**Finding the biaxial strain in the (110) plane that gives MgZn2CdSe4 (P-42m) a chosen band gap**

For MgZn2CdSe4 (P-42m), the band gap should reach 1.658 eV, within 0.020 eV. The biaxial strain in the (110) plane needed is found with SCAN in GPAW 26.7.0. These calculations use structures previously relaxed with PBE. Calculations are available only at 0, +0.8, +1.6 and +2.4 %.

At +0.8 %, the first run gives 1.606 eV. Too low, but a single run gives no direction. A second run at 0 % gives 1.690 eV. Between 0 % and +0.8 % no further setting exists, although the target of 1.658 eV falls between their results. Neither is close enough. 0 % comes closest, at 1.690 eV, and a straight line through both results reaches the target at roughly +0.30 %.